This section looks for one among 13 crystals of space group R3m that contain selenium with a band gap of 2.21 eV, within 0.08 eV. Candidates are calculated one at a time with r2SCAN in VASP. The candidates and their known values of mean atomic mass are shown below.

| candidate | mean atomic mass (u) |
|---|---|
| CuGeAsSe | 72.52 |
| Zn5Se2S3 | 58.10 |
| Zn2Hg2SeS3 | 88.39 |
| SnSeS | 76.58 |
| Cd3PbSe4 | 107.54 |
| Mg6CdTe4Se3 | 71.83 |
| GaHgSbSe | 117.76 |
| ZnCdSe2 | 83.93 |
| Zn3Cd2Se2S3 | 67.51 |
| Mg4CdSe5 | 60.45 |
| Tl3AsSe3 | 132.14 |
| Zn2SeS | 60.45 |
| CdSnSe2 | 97.27 |

Earlier work on crystals of space group R3m that contain selenium gives a rule. A higher mean atomic mass mostly means a smaller band gap. The search follows this rule. The first calculation is for Zn2Hg2SeS3. Its band gap is 0.57 eV. The result is too low. The next candidate is Mg4CdSe5, with a lower mean atomic mass of 60.45 u. It gives 2.26 eV. That matches the target. No further crystal needs to be checked.